The goal is a mean nearest-neighbour distance of 2.043 Å, within 0.001 Å, for ZnCdO2 (R3m), and the setting we vary is the biaxial strain in the (0001) plane. All runs use PET-OMat-S in UPET. The settings open to us are -1, 0, +1 and +2 %, and no runs are possible in between.

The search begins at 0 %, where the value is 2.049 Å.

Our current value is too high. Physics points the way here: stretching a crystal usually moves its atoms apart. Following that, we moved to -1 % and obtained 2.043 Å. That is close enough to the target of 2.043 Å, and no further runs are needed.